The question is at which biaxial strain in the (010) plane the volume per atom of Ni7PtSi6Ge2 (Pm) reaches 12.71 Å³, within 0.01 Å³. It is answered by calculations with PBEsol in VASP. At settings other than -1.2, 0, +1.2 and +2.4 %, no runs could be done.

The search begins at 0 %, where the result is 12.55 Å³. The current result is too low, and stretching a crystal usually gives it more volume. This fixes the side on which the next setting is chosen. At +2.4 % the calculation gives 12.74 Å³. As the target is enclosed by the runs at 0 % and +2.4 %, the next setting is +1.2 %, between them. It gives 12.67 Å³. The settings +1.2 % and +2.4 % are adjacent, and the target of 12.71 Å³ lies between their results, but neither result falls within the tolerance. The closer of the two is +2.4 %, with 12.74 Å³. Linear interpolation between them reaches the target at about +1.9 %.